Search over biaxial strain in the (0001) plane for a given electronic permittivity of MgZnO2 (P3m1)

Which biaxial strain in the (0001) plane brings the electronic permittivity of MgZnO2 (P3m1) to 3.824, within 0.009? Calculations with PBE, done in VASP, settle this. Only the settings 0, +1.2, +2.4 and +3.6 % can be computed.

Run 1 is at +1.2 %. It gives 3.801. The result lies below the target. A second run at 0 % is needed to find the direction. It gives 3.767. From the last two runs, a straight line puts the target at about +2.0 %. At +2.4 %, the closest setting, the run gives 3.844. No setting meets the tolerance. The neighbouring settings +1.2 % and +2.4 % give results on either side of 3.824. Neither is close enough. The closest is +2.4 %, with 3.844. A straight line between the two results reaches 3.824 at about +1.8 %.